## The transverse speed of sound of crystals of space group P4/mmm that contain nitrogen and the selection of a candidate

To find which of 13 crystals of space group P4/mmm that contain nitrogen reaches a transverse speed of sound of 4.12 km/s within 0.10 km/s, the candidates are calculated one by one with PET-OMat-S in UPET. Already known for all candidates, the mean atomic mass is collected in the table below.

| candidate | mean atomic mass (u) |
|---|---|
| Zr3HfN4 | 63.5 |
| V2SiN | 36.0 |
| ScAl2InN4 | 33.7 |
| ZrTi3Nb2N6 | 42.1 |
| Mn6Cd2CN | 58.0 |
| TaNbCN | 75.0 |
| ZrTiCr2N4 | 37.4 |
| TiVN2 | 31.7 |
| VRuN2 | 45.0 |
| TaMn6PtN2 | 73.4 |
| Mn6PtOsN2 | 74.3 |
| Ca2Mn2N | 40.8 |
| ZrHfN2 | 74.4 |

For crystals of space group P4/mmm that contain nitrogen, earlier results indicate that a higher mean atomic mass usually comes with a lower transverse speed of sound. The search uses this as a guide.

First, Mn6Cd2CN is calculated, giving a transverse speed of sound of 2.09 km/s. With the value too low, ScAl2InN4 follows, having a lower mean atomic mass of 33.7 u. It gives 5.09 km/s. A straight line through the last two results puts the target at a mean atomic mass of about 41.6 u. Of the candidates left, ZrTi3Nb2N6 comes nearest at 42.1 u, and it gives 4.41 km/s. Linear estimation from the last two results gives a mean atomic mass of about 45.7 u. Of the remaining crystals, VRuN2, at 45.0 u, lies nearest, and it yields 2.97 km/s. After four runs, the search ends without a match. Going by the results so far and the rule that guided the search, the wanted crystal should have a mean atomic mass between 42.1 u and 45.0 u, yet none of the untried candidates falls in that range. The closest result was that of ZrTi3Nb2N6, with 4.41 km/s.